For InN (wurtzite), the question is which biaxial strain in the (0001) plane gives a mean nearest-neighbour distance of 2.169 Å, with a tolerance of 0.001 Å. The runs use PBEsol in GPAW. Calculations are available only at 0, +0.5, +1 and +1.5 %.

The search begins at 0 %, which gives 2.153 Å. So far the value is too low. It is known that stretching a crystal usually moves its atoms apart, and this points to +0.5 % as the next setting. The calculation there gives 2.158 Å. On a straight line through the last two runs, the target falls at roughly +1.60 %. The next run is therefore at +1.5 %, which gives 2.169 Å. The result is within the tolerance, and with that the search is complete after three runs.

All the runs described above are collected in the following table, in the order they were carried out.

| strain (%) | mean nearest-neighbour distance (Å) |
|---|---|
| 0 | 2.153 |
| 0.5 | 2.158 |
| 1.5 | 2.169 |